My question here is simple: what biaxial strain in the (001) plane brings the volume per atom of TiPtSi2 (Pmn2_1) to 16.1 Å³, give or take 0.1 Å³? To find out, I ran PBE calculations in VASP 6.6.1. I could only run the calculations at 0, +1, +2 and +3 %, so the answer has to come from those settings.

At 0 %, the result is 15.5 Å³.

So far the value was too low. It is well established that stretching a crystal usually gives it more volume, so the next setting to try was +2 %, and it gave 15.9 Å³.

Fitting a straight line to the last two runs points to about +3.0 %. The nearest setting, +3 %, gives 16.1 Å³.

That is close enough to the target of 16.1 Å³, so the search ends after three runs.

The following table collects each of the runs mentioned so far, from first to last.

```
strain (%)  volume per atom (Å³)
0                           15.5
2                           15.9
3                           16.1
```